For Ti2Ag (I4/mmm), find the biaxial strain in the (001) plane that gives a density of states near the Fermi level of 0.765 states/eV per atom, to within 0.010 states/eV per atom. You compute each setting with PBEsol in VASP. You can run the calculation only at -1, 0, +1 and +2 %.

A first calculation at 0 % gives 0.711 states/eV per atom. That is too low, and one run does not show which way to go, so the second run uses +2 %. It gives 0.574 states/eV per atom.

A straight line through the two latest points meets the target at roughly -0.8 %. At -1 %, the nearest setting, the result is 0.769 states/eV per atom. The value is within the tolerance, and the search ends after three runs.